Using GPAW at the PBE level, we search for the thickness of a film with (110) faces that brings the minimum direct gap of SiSe2 (I-42d) to 1.839 eV within 0.007 eV. Runs are available at 6, 8, 10 and 12.1 Å and at no intermediate values.

The first run, at 12.1 Å, gives 1.977 eV. Starting from the outermost setting produced a result that was too high. This leaves one side of the range, and 8 Å is tried next, giving 1.876 eV.

Still short of the target after a step in the right direction, the search continues at 6 Å, yielding 1.841 eV. The result agrees with the target of 1.839 eV within the tolerance, and the search is complete.